We want the share of Hf replaced by Sn at which HfO2 (P4_2/nmc) has a band gap of 3.6 eV, to within 0.2 eV, and we find it with PBEsol calculations in the unnamed code. Runs are possible at 0, 25, 50, 75 and 100 %, and at no other settings.

At 75 %, the first calculation comes out at 1.8 eV. Since the result falls short and one run says nothing about the direction, we try 25 %, which gives 3.7 eV.

This is close enough to the target of 3.6 eV, and the search stops. To hit 3.6 eV exactly, interpolation between the runs points to roughly 27.6 %.